## Screening crystals that contain hafnium by maximum zone-centre phonon frequency without LO shift

We look for a crystal among 9 crystals that contain hafnium with a maximum zone-centre phonon frequency without LO shift of 731.69 cm⁻¹. A result within 30.00 cm⁻¹ counts. Each candidate is calculated on its own with PBE in SIESTA.

The following table gives the volume per atom of every candidate, taken from earlier calculations.

| candidate | structure | volume per atom (Å³) |
|---|---|---|
| HfNF | half-Heusler | 11.631 |
| Hf3Zn | Pmm2 | 20.460 |
| HfTiC2 | P4/mmm | 11.532 |
| BaHf2PbO6 | Amm2 | 14.784 |
| HfSi2SnO8 | I-4m2 | 11.153 |
| HfAu2 | I4/mmm | 18.693 |
| HfSi | Cmmm | 17.796 |
| HfWH2O6 | R-3 | 9.252 |
| HfWO4 | P4/mmm | 10.569 |

Among crystals that contain hafnium, a larger volume per atom mostly goes with a lower maximum zone-centre phonon frequency without LO shift. This is known from earlier results. It guided my choice. We start with HfWH2O6. The result is 1266.78 cm⁻¹. The result is above the target. The next candidate should have a larger volume per atom. We choose BaHf2PbO6, at 14.784 Å³. It gives 716.68 cm⁻¹. This result is within the tolerance, so the search is over. This is the crystal we wanted.